Screening crystals of three elements for a target minimum direct gap

We search 12 crystals of three elements for a minimum direct gap of 1.861 eV, allowing a deviation of 0.060 eV. The calculations, one candidate at a time, use PW91 in FLEUR. The crystal structures used here had been relaxed beforehand with PBE.

For each candidate we already know the mean atomic mass, as listed below.

```
candidate	mean atomic mass (u)
Al3InSb4 (Pmm2)	85.35
Sc2AlN3 (P-3m1)	26.49
Pb2SeS (Pmm2)	131.36
LiAg3Cl4 (C2/m)	59.04
GaAlP2 (P3m1)	39.66
CaPbSe2 (P4/mmm)	101.31
Li2CeAs2 (P-3m1)	60.77
HfTiC2 (R3m)	62.59
Li2PdO2 (Immm)	30.46
Y3GaN4 (P-43m)	49.06
LiTlF4 (R-3m)	47.89
SnSiO4 (Cmmm)	35.13
```

Earlier results for crystals of three elements show that those with a higher mean atomic mass mostly have a smaller minimum direct gap, and we use this to guide the choice of candidates. The first candidate is LiAg3Cl4, and the calculation gives 1.474 eV. That falls short of the target, so we move to GaAlP2, which has a lower mean atomic mass of 39.66 u. The calculation gives 1.510 eV. Since we are below the target, the next candidate should have a lower mean atomic mass. We choose Sc2AlN3, whose mean atomic mass is 26.49 u, and get 1.873 eV. This matches the target of 1.861 eV, so the search stops after three runs.